## Searching crystals of space group Pm that contain nitrogen for a given minimum direct gap

Which of 15 crystals of space group Pm that contain nitrogen has a minimum direct gap of 2.67 eV, within 0.10 eV? This is answered by calculating the minimum direct gap of one candidate at a time, with LDA in GPAW 26.7.0. The calculations use structures that had first been relaxed with r2SCAN. For every candidate, the mean atomic mass is already known. It is given in the following table.

```
candidate   mean atomic mass (u)
ScAlGa2N4                  33.43
Zr3SiGe2N8                 39.93
ScAl3In4N8                 43.58
ZnAl2SnN4                  36.76
Sc2ZnSnN4                  41.25
Si5SnN8                    26.51
Si3Ge3N8                   29.59
ScAl2GaN4                  28.08
ScIn3N4                    55.68
Sc2AlIn3N6                 45.45
Hf3SiGe2N8                 58.63
Al2GaInN4                  36.82
Al3Ga2InN6                 34.94
Ga7BN8                     38.18
YAl2GaN4                   33.58
```

Among crystals of space group Pm that contain nitrogen, earlier results suggest that the minimum direct gap mostly falls as the mean atomic mass rises. The search uses this to choose the next candidate. For the first candidate, Si3Ge3N8, the calculation gives 3.44 eV. Too high, so the next choice is Al2GaInN4, whose mean atomic mass is higher (36.82 u). The result is 1.73 eV. Drawing a straight line through the last two points gives a mean atomic mass of roughly 32.85 u for the target, and the nearest remaining candidate, ScAlGa2N4 (33.43 u), yields 2.85 eV. By a linear estimate from the last two results, the target corresponds to a mean atomic mass near 33.97 u. The closest remaining candidate is YAl2GaN4 (33.58 u), which yields 2.72 eV. The search stops here, since this crystal is the one that was looked for.